### Searching crystals that contain magnesium for a wanted effective electron mass

Question for this entry: which of the 11 crystals that contain magnesium reaches an effective electron mass of 0.084 mₑ (within 0.020 mₑ)? Each candidate gets its own PBEsol calculation in GPAW. I collected the minimum direct gap of the candidates from earlier calculations:

```
candidate	structure	minimum direct gap (eV)
MgZnTe2	P-4m2	1.549
MgTiO3	Cm	2.638
Mg6TeSe4S	P3m1	1.331
Mg3CdSe2S2	Cmm2	2.109
Mg2SnO4	P-3m1	2.079
MgHg2S3	Pmn2_1	0.324
Mg4Pb4SeS7	Cm	1.583
Mg2ZrTiO6	P4/mmm	0.984
MgZnH2F2	Cmmm	0.850
Mg3ZnO4	Cmmm	3.362
MgZn3Te2Se2	P3m1	0.711
```

For crystals that contain magnesium, earlier results suggest that when the minimum direct gap is larger, the effective electron mass is mostly larger as well. That guides my next pick.

Starting with Mg3CdSe2S2, I get an effective electron mass of 0.192 mₑ. To bring the value down I chose Mg4Pb4SeS7, whose minimum direct gap of 1.583 eV is smaller. Its result is 0.615 mₑ. With Mg4Pb4SeS7 the result got further from the target, so the minimum direct gap alone does not decide it. To bring the value down I chose Mg2ZrTiO6, whose minimum direct gap of 0.984 eV is smaller. Its result is 0.278 mₑ. The linear estimate from the last two results is a minimum direct gap of about 0.639 eV. The closest remaining candidate is MgZn3Te2Se2, at 0.711 eV, which gives 0.131 mₑ. The result is above the target, so I picked MgHg2S3, with a smaller minimum direct gap of 0.324 eV. Result: 0.077 mₑ. That matches 0.084 mₑ within tolerance, so I have my crystal.